### Finding the biaxial strain in the (0001) plane at which GaCuO2 (P3m1) has the desired mean nearest-neighbour distance

The aim is to find the biaxial strain in the (0001) plane at which the mean nearest-neighbour distance of GaCuO2 (P3m1) comes to 1.928 Å, within 0.001 Å. Calculations with PBE+D3(BJ) in VASP are used for this. The available settings are limited to -1, -0.5, 0, +0.5 and +1 %, and no runs can be made at other values.

At -0.5 %, the first calculation yields 1.918 Å. It is known that stretching a crystal usually moves its atoms apart. With the current value too low, this points to +0.5 % as the next setting, which gives 1.928 Å. This value meets the tolerance, and no further runs are needed.